Finding the share of Te replaced by Se that gives HgTe (zinc blende) a chosen lattice parameter a

We seek the share of Te replaced by Se at which HgTe (zinc blende) has a lattice parameter a of 6.3783 Å, to within 0.0200 Å, and we use PBE+D3(BJ) in SIESTA to find it. Our calculations admit no settings other than 0, 25, 50, 75 and 100 %.

At 75 %, the starting point, the calculation yields 6.2802 Å. The value falls short of the target, and one point alone gives no direction. We therefore run at 50 % and find 6.3694 Å. This meets the target 6.3783 Å within the tolerance and ends the search after two runs.